Which of 11 crystals that contain antimony had a Debye temperature of 379.7 K, within 6.0 K? To find out, we calculated the Debye temperature of one candidate at a time, using PBE in Quantum ESPRESSO 7.5. For each candidate, the volume per atom was available from earlier calculations, and we gathered these values into the table below.

```json
[
  {"candidate": "B6Sb3AsP2 (P31m)", "volume per atom (Å³)": 15.320},
  {"candidate": "MoSb (CsCl type)", "volume per atom (Å³)": 18.341},
  {"candidate": "GaSb (zinc blende)", "volume per atom (Å³)": 29.894},
  {"candidate": "SrCa2SbN (P4/mmm)", "volume per atom (Å³)": 24.833},
  {"candidate": "GaIn2Sb3 (P3m1)", "volume per atom (Å³)": 34.367},
  {"candidate": "Ta3Sb (Pm-3n)", "volume per atom (Å³)": 18.560},
  {"candidate": "Al2SbP (P-4m2)", "volume per atom (Å³)": 25.142},
  {"candidate": "Al4SbAs2P (Cm)", "volume per atom (Å³)": 24.345},
  {"candidate": "AlGaInSb3 (P3m1)", "volume per atom (Å³)": 32.057},
  {"candidate": "Sr6BiSbN2 (Fm-3m)", "volume per atom (Å³)": 28.552},
  {"candidate": "BaMg2Sb2 (P-3m1)", "volume per atom (Å³)": 32.965}
]
```

Our choice was guided by earlier results for crystals that contain antimony. In those, a larger volume per atom had mostly come with a lower Debye temperature.

The search started with BaMg2Sb2. The calculation gave 242.9 K. We were below the target. Following the rule of thumb, we tried Al2SbP, whose volume per atom of 25.142 Å³ is smaller. The result was 368.9 K. Using a linear estimate from the last two results, we expected the target at a volume per atom of about 24.471 Å³. Among the remaining candidates, Al4SbAs2P was nearest, at 24.345 Å³. It gave 375.8 K. The value lay within the tolerance, so this crystal was the one, and the search was complete after three runs.